Here we search for the biaxial strain in the (010) plane at which the volume per atom of Ge2TeSe (Pmn2_1) equals 26.52 Å³ to within 0.06 Å³, using rev-vdW-DF2 in VASP. Calculations are only available at the following settings: -1.2, 0, +1.2 and +2.4 %.

At -1.2 %, the first run gives 25.68 Å³. So far the result is too low. We know that stretching a crystal usually gives it more volume, and that points the search toward 0 %. The run with 0 % gave 26.06 Å³. A straight line through the last two runs reaches the target at about +1.5 %. The nearest available setting is +1.2 %, which gives 26.53 Å³. With that, the result is within the tolerance and the search is done.